I looked for the pressure at which Zr2Ti3N5 (R-3m) has a lattice parameter a of 3.110 Å, allowing 0.001 Å either way, using PET-OMat-S in UPET. Runs are possible only at the following settings: 0, 1.5, 3, 4.5 and 6 GPa.

The starting point was 3 GPa, where the result was 3.103 Å.
With the result too low, I relied on the fact that pressure usually shortens the lattice parameters. That points towards 0 GPa, which gave 3.116 Å.
A linear estimate based on the last two runs gives about 1.4 GPa, so I took the nearest available setting, 1.5 GPa. It gave 3.109 Å.
With this result the target is met within the tolerance, after three runs.